Target: mean nearest-neighbour distance of 2.9466 Å for GeSb2Te4 (single layer), within 0.0010 Å. Setting to vary: biaxial strain in its plane. Calculations with PBEsol in VASP 6.6.1. Settings are limited to -0.75, 0, +0.75 and +1.5 %. Other values cannot be run.

At -0.75 % the value is 2.9435 Å.

So far the value is too low. We know that stretching a crystal usually moves its atoms apart. That points to 0 %, which gives 2.9508 Å. None of the settings gives a result within the tolerance. The target, 2.9466 Å, lies between the results of the neighbours -0.75 % and 0 %. -0.75 % is nearest, with 2.9435 Å. A straight line between them gives about -0.43 % at the target.